## Searching among crystals that contain hydrogen for a crystal with a chosen density

Among 12 crystals that contain hydrogen, one with a density of 8.91 g/cm³ within 0.20 g/cm³ is sought. The calculations use MACE-MPA-0+D3(BJ) in MACE, one candidate at a time.

Known values of mean atomic mass for the candidates are collected below.

```json
[
  {"candidate": "AgH2ClO", "structure": "Cmcm", "mean atomic mass (u)": 32},
  {"candidate": "AlHO2", "structure": "Pnma", "mean atomic mass (u)": 15},
  {"candidate": "H2O", "structure": "P4_2nm", "mean atomic mass (u)": 6},
  {"candidate": "NaCuH2O2", "structure": "C2", "mean atomic mass (u)": 20},
  {"candidate": "YbH2", "structure": "Pnma", "mean atomic mass (u)": 58},
  {"candidate": "LiH3CS3", "structure": "Pna2_1", "mean atomic mass (u)": 15},
  {"candidate": "LiH2N", "structure": "P-42_1m", "mean atomic mass (u)": 6},
  {"candidate": "MgH2", "structure": "rutile", "mean atomic mass (u)": 9},
  {"candidate": "BaH2", "structure": "fluorite", "mean atomic mass (u)": 46},
  {"candidate": "BaH2", "structure": "rutile", "mean atomic mass (u)": 46},
  {"candidate": "K2ZnH2Br2", "structure": "P4/mmm", "mean atomic mass (u)": 44},
  {"candidate": "YHSe", "structure": "P-6m2", "mean atomic mass (u)": 56}
]
```

In earlier results for crystals that contain hydrogen, mean atomic mass and density mostly rise together: a higher mean atomic mass goes with a higher density. This guides the choice.

1. The search begins with H2O, which gives 1.49 g/cm³.
2. Since the result is too low, YbH2 is chosen next for its higher mean atomic mass of 58 u, and it gives 9.01 g/cm³.

That matches 8.91 g/cm³ closely enough, so the search stops after two runs.